Find the pressure at which HfPbSO2 (P4/mmm) has a change in volume per atom of -5.26 %, within 0.20 %. The runs use PBEsol in Quantum ESPRESSO. Runs are possible only at 2.5, 5, 7.5 and 10 GPa.

A first run at 10 GPa yields -6.72 %. Result of the first run: too low, at the end of the range. Hence the search continues on the one remaining side, with 7.5 GPa, which gives -5.27 %. This lies within the tolerance, so the search ends after two runs.